Search over share of Ni replaced by Pd for a target lattice parameter a in Ni7Pt (C2/m)

This section follows a search for the share of Ni replaced by Pd that brings the lattice parameter a of Ni7Pt (C2/m) to 8.78 Å, with a tolerance of 0.01 Å, based on PET-OMat-S runs in UPET. Runs are available at 0, 3.57, 7.14 and 14.29 % and at no other settings, which means the setting in question can only be one of these.

A first calculation at 3.57 % yields 8.81 Å.

As the result is too high and the direction of change is not yet known, the next run is placed at 7.14 %, which yields 8.84 Å.

The last step went the wrong way, so the next run is placed on the other side, at 0 %, and gives 8.78 Å.

This satisfies the tolerance, and the search is complete.